Screening of crystals that contain phosphorus for a given density

We sought the crystal among 11 crystals that contain phosphorus whose density is 1.873 g/cm³, within 0.200 g/cm³. The density was calculated for one candidate at a time with MACE-MPA-0 in MACE 0.3.16.

The candidates and their known mean atomic mass are listed below.

| candidate | structure | mean atomic mass (u) |
|---|---|---|
| Hg2Ge2Sb3P | C2 | 118 |
| AlGa2In3P6 | Cm | 58 |
| In4SbAsP2 | I-42m | 90 |
| TaSbP4O10 | Pc | 37 |
| KNa2PS4 | I-42m | 31 |
| Al4AsP3 | Cm | 34 |
| Ga7As3PN3 | R3m | 56 |
| Ga3SbAsPN2 | Cm | 58 |
| ZnSnAsP | I2_12_12_1 | 72 |
| TaP | I4_1md | 106 |
| Cu2PS4 | I-42m | 41 |

Earlier results for crystals that contain phosphorus show that those with a higher mean atomic mass mostly have a higher density. This trend guides the choice of candidates.

The first candidate was AlGa2In3P6, with a density of 4.068 g/cm³.

The value was too high. The next candidate, KNa2PS4, has a lower mean atomic mass of 31 u, and it gave 1.975 g/cm³.

It is therefore the crystal that was looked for. The search required two runs.